# Screening of crystals that contain magnesium by volume per atom

From a set of 13 crystals that contain magnesium, a crystal with a volume per atom of 24.6 Å³, allowing a deviation of 0.9 Å³, is to be found. Each candidate is calculated individually in UPET at the PET-OMat-S+D3(BJ) level.

The mean atomic mass of each candidate is already known and is listed in the following table.

<table>
<tr><th>candidate</th><th>mean atomic mass (u)</th></tr>
<tr><td>Mg2Ge2SbAs3 (C2)</td><td>67.5</td></tr>
<tr><td>MgCd5SeS5 (Cm)</td><td>68.8</td></tr>
<tr><td>MgCd2HgTe2S2 (Cm)</td><td>96.1</td></tr>
<tr><td>MgSn2I3Br3 (P31m)</td><td>98.0</td></tr>
<tr><td>MgTa2O6 (P4_2/mnm)</td><td>53.6</td></tr>
<tr><td>Mg6Te2Se3S (P3m1)</td><td>55.8</td></tr>
<tr><td>Mg3ZnO4 (Cmmm)</td><td>25.3</td></tr>
<tr><td>Mg3CdTe4 (P-43m)</td><td>87.0</td></tr>
<tr><td>Mg2TeSe (I-42d)</td><td>63.8</td></tr>
<tr><td>MgZnSe2 (R3m)</td><td>61.9</td></tr>
<tr><td>MgCl2 (P-4m2)</td><td>31.7</td></tr>
<tr><td>K4Mg3NiF12 (Im-3m)</td><td>25.8</td></tr>
<tr><td>Mg2In2Te2Se3 (P-3m1)</td><td>85.6</td></tr>
</table>

For crystals that contain magnesium, it is known from earlier results that a higher mean atomic mass is mostly accompanied by a larger volume per atom. This trend is used to select the next candidate.

1. The calculation of MgCd2HgTe2S2 is carried out first and gives 29.2 Å³.
2. The last result exceeds the target. A candidate with a lower mean atomic mass is therefore calculated: Mg2In2Te2Se3 (85.6 u), which yields 27.7 Å³.
3. From the last two results, a linear estimate points to a mean atomic mass of roughly 63.9 u. Among those left, Mg2TeSe is closest with 63.8 u. It returns 29.2 Å³.
4. The result for Mg2TeSe moved away from the target, contrary to the rule of thumb, which shows that the mean atomic mass is not the only factor. The search is continued. A lower mean atomic mass is sought in the next candidate because the last result lies above the target. This leads to MgTa2O6, with 53.6 u, which gives 11.5 Å³.
5. A linear estimate from the last two results places the target near a mean atomic mass of 61.1 u. The closest remaining candidate is MgZnSe2, at 61.9 u, which yields 24.3 Å³.

This is within the tolerance around the target of 24.6 Å³, so this crystal is the one sought. The search is ended after five runs.